At which biaxial strain in the (110) plane does the mean nearest-neighbour distance of GeO2 (rutile) reach 1.8505 Å, within 0.0010 Å? We answered this with calculations using r2SCAN in the unnamed code. Calculations are available only at -2.25, -1.5, -0.75 and 0 %, so the answer is limited to these settings.

A first calculation at -0.75 % yields 1.8683 Å. The value so far is too high, and since stretching a crystal usually moves its atoms apart, the next run moved to -1.5 %, which gave 1.8596 Å.

By a linear estimate from the last two results the target lies near -2.28 %, so the next run was at -2.25 %, the closest available, giving 1.8504 Å. With this the target of 1.8505 Å is met within the tolerance, and the search is complete.